Which of 11 films with (001) faces that contain oxygen has an ionisation energy of 6.51 eV, within 0.10 eV? Candidates are calculated one by one with r2SCAN in VASP.

Below, the mean nearest-neighbour distance of each candidate, taken from earlier calculations.

```
candidate    crystal structure    film  mean nearest-neighbour distance (Å)
MgGeO2(001)               Pnma  10.1 Å                                 1.89
ZrHfO4(001)            P-42_1m  12.9 Å                                 2.00
BaO2(001)               I4/mmm  13.5 Å                                 1.89
LaNbO4(001)             I4_1/a   5.9 Å                                 1.94
BaO(001)             rock salt  11.0 Å                                 2.58
HfO2(001)             P4_2/mnm   6.4 Å                                 1.94
NaReO4(001)             I4_1/a  11.5 Å                                 1.87
PbO2(001)               rutile   5.1 Å                                 2.04
BaCeO3(001)               Pnma   6.2 Å                                 2.24
SnO2(001)                Fd-3m  11.2 Å                                 2.08
CsClO4(001)              F-43m  12.1 Å                                 1.76
```

In earlier results on films with (001) faces that contain oxygen, mean nearest-neighbour distances and ionisation energies mostly move in opposite directions: a larger mean nearest-neighbour distance, a lower ionisation energy. That guides the choice.

1. A first run on BaO(001) returns an ionisation energy of 3.16 eV.
2. To bring the value up, the next candidate has a smaller mean nearest-neighbour distance: SnO2(001) (2.08 Å). It returns 6.53 eV.

With this result, the crystal sought is identified.